Among 11 crystals of space group I-4 that contain tellurium, I searched for an elastic constant C33 of 51.6 GPa within 0.8 GPa, running PET-OMat-S in UPET for one candidate at a time.

The mean nearest-neighbour distance of each candidate is known from earlier calculations:

| candidate | mean nearest-neighbour distance (Å) |
|---|---|
| AlInAg2Te4 | 2.72 |
| MgCu2SnTe4 | 2.66 |
| ZnCuAgSiTe4 | 2.62 |
| ZnAg2SiTe4 | 2.64 |
| LiAl2AgTe4 | 2.69 |
| AlGaCu2Te4 | 2.61 |
| Ga2HgTe4 | 2.71 |
| ZnAu2GeTe4 | 2.70 |
| ZnAg2GeTe4 | 2.70 |
| GaCuHg2Te4 | 2.68 |
| MgCu2GeTe4 | 2.63 |

For crystals of space group I-4 that contain tellurium, previous results show a trend: larger mean nearest-neighbour distance, mostly lower elastic constant C33. The choice of candidates follows it.

MgCu2SnTe4 first: 55.1 GPa.

That is above target. Next is GaCuHg2Te4, with a larger mean nearest-neighbour distance of 2.68 Å. Result: 52.9 GPa.

Linear estimate from the last two points: mean nearest-neighbour distance about 2.69 Å. Nearest candidate left: LiAl2AgTe4 at 2.69 Å. Result: 44.3 GPa.

Result after three runs: no hit. Based on the values so far and the search rule, the crystal being sought should have a mean nearest-neighbour distance between 2.68 Å and 2.69 Å, but none of the untried candidates falls in that range. Closest was GaCuHg2Te4 at 52.9 GPa.